For KF (rock salt), the question is which strain along [001] under uniaxial stress yields a minimum direct gap of 6.089 eV, within 0.006 eV. The answer is sought through PBE+D3(BJ) calculations performed with the unnamed plane-wave code. The runs were restricted to -2, -1, 0, +1 and +2 %, and no other settings can be evaluated.

The run at 0 % returns 6.172 eV.

This is too high. As a single run does not show which direction to take, a second run is made at -2 %. It gives 6.215 eV.

Reversing direction after the last step, the next calculation is made at +1 %, giving 6.131 eV.

From the last two runs, a linear estimate puts the target at approximately +2.5 %. The nearest setting that can be used is +2 %, which gives 6.088 eV.

This lies within the tolerance, and the search ends here.